At what pressure does SiGe3O8 (Immm) have a volume per atom of 8.87 Å³, within 0.01 Å³? PBEsol runs in VASP are used to find out. Runs are possible only at 0, 1.5, 3, 4.5 and 6 GPa.

The first run, at 0 GPa, gives 9.02 Å³. So far the result is too high, and pressure lowers the volume per atom. That points to 3 GPa, which gives 8.91 Å³. Drawing a straight line through the last two results puts the target at about 4.1 GPa. The run at 4.5 GPa, the nearest setting, gives 8.86 Å³. Here the search ends, since the result is within the tolerance.